Search over biaxial strain in its plane for a prescribed maximum zone-centre phonon frequency without LO shift of WSeS (single layer)

At which biaxial strain in its plane does WSeS (single layer) attain a maximum zone-centre phonon frequency without LO shift of 410.7 cm⁻¹, within a tolerance of 0.8 cm⁻¹? Calculations with PBEsol in CP2K are used to answer this. Calculations are available only at the following settings: -2, -1, 0, +1 and +2 %.

The search begins at 0 %, where the result is 419.4 cm⁻¹. This is too high. Since a single run does not show in which direction to move, a second run is made at -2 %, giving 427.4 cm⁻¹. A straight line through the last two runs reaches the target at about +2.2 %. The nearest available setting is +2 %, which gives 410.9 cm⁻¹. The result matches the target within the tolerance, and the workflow stops after three runs.